The target is a minimum direct gap of 4.950 eV for MgO (wurtzite), with a tolerance of 0.008 eV. Runs with HSE06@PBE in GPAW are made at different values of the strain along [11-20] under uniaxial stress until it is met. Before these calculations, all structures had been relaxed with PBEsol. Runs can be carried out at -0.8, 0, +0.8 and +1.6 %, and at no other setting.

Starting at 0 %, the calculation returns 5.066 eV. Since the value is too high and one run gives no trend, a further run follows at -0.8 %. It gives 5.111 eV. A straight line through the last two runs reaches the target at about +2.06 %. The nearest available setting is +1.6 %, which gives 4.945 eV. This result is within the tolerance. No further run is needed.